Which share of O replaced by Si gives Ta2O5 (Pmmn) a distance to the site's neighbours of 2.0577 Å? We accept any result within 0.0050 Å. To find out, we run PET-OMat-S calculations in UPET 0.3.1. Only the following settings can be chosen for a run: 0, 2.5, 5 and 10 %.

The first run is at 0 %. It gives 1.9169 Å. A result that is too low at the outermost setting leaves only one direction open. The subsequent run therefore used 5 %, for which the value was 2.0707 Å. Runs at 0 % and 5 % enclose the target. The next setting, 2.5 %, sits between them. It yields 2.0471 Å. The settings 2.5 % and 5 % are neighbours. The target of 2.0577 Å lies between their results. Neither result is within the tolerance, though. The closer one is 2.5 %, with 2.0471 Å. A straight line between the two results reaches the target at about 3.6 %.